## Screening crystals of space group I-4 that contain fluorine for a chosen band gap on the k-point mesh

In this exercise, the band gap on the k-point mesh of 8 crystals of space group I-4 that contain fluorine is calculated candidate by candidate with r2SCAN in VASP, until one is found at 1.72 eV within 0.04 eV. All structures entered the calculations in the form obtained from an earlier relaxation with PBE+U. Zero stands for any gap under 0.1 eV.

We have at our disposal the mean atomic mass of each candidate, listed in the table below.

<table>
<tr><th>candidate</th><th>mean atomic mass (u)</th></tr>
<tr><td>CaLi2VF8</td><td>21.41</td></tr>
<tr><td>Li2TiMnF8</td><td>22.39</td></tr>
<tr><td>CsNi4F13</td><td>34.15</td></tr>
<tr><td>HfMnCu2F8</td><td>42.71</td></tr>
<tr><td>RbMn4F13</td><td>30.68</td></tr>
<tr><td>Li2ZrMnF8</td><td>26.00</td></tr>
<tr><td>RbCr4F13</td><td>30.02</td></tr>
<tr><td>CaVCu2F8</td><td>30.84</td></tr>
</table>

Earlier results for crystals of space group I-4 that contain fluorine show that those with a higher mean atomic mass mostly have a smaller band gap on the k-point mesh. This guides the choice of the next candidate. The first candidate is HfMnCu2F8. Its band gap on the k-point mesh comes out as 0.75 eV. As the result is too low, we proceed to CsNi4F13, whose mean atomic mass of 34.15 u is lower. The calculation gives 1.36 eV. Joining the last two results by a straight line, we expect the target at a mean atomic mass of roughly 29.10 u. Among the candidates left, RbCr4F13 (30.02 u) is nearest, and its result is 1.69 eV. This crystal is therefore the one sought, and the search ends here.